At which strain along [001] under uniaxial stress does the volume per atom of PtIrWMo (Pmm2) reach 15.25 Å³, within 0.01 Å³? I answer this with MACE-MPA-0 calculations in MACE. Available settings: -2, -1, 0, +1 and +2 %. Calculations at other settings are not possible.

Run one, at 0 %: 15.10 Å³. The value so far is too low. Since stretching a crystal usually gives it more volume, I moved to +1 %, which gives 15.18 Å³. The linear estimate from the last two runs is about +1.9 %. I run the closest setting, +2 %, and get 15.25 Å³. That is within the tolerance, so the search ends here.